# Which strain along [001] under uniaxial stress sets the transverse strain of HfPtS4 (P2/m) to a given value

Question: at what strain along [001] under uniaxial stress does the transverse strain of HfPtS4 (P2/m) reach 0.23 %, within 0.04 %? I answered this with MACE-MPA-0+D3(BJ) calculations in MACE 0.3.16. There are no runs outside -1.6, -0.8, +0.8 and +1.6 %, so intermediate settings cannot be checked.

I began at −1.6 % and got 0.38 %. The last value is too high, and a crystal that is stretched in one direction usually shrinks across it. The next setting is therefore −0.8 %, with a result of 0.20 %. That is close enough to 0.23 % to be within the tolerance, so no further runs are needed. The exact value 0.23 % lies at about −0.933 %, by interpolation between runs.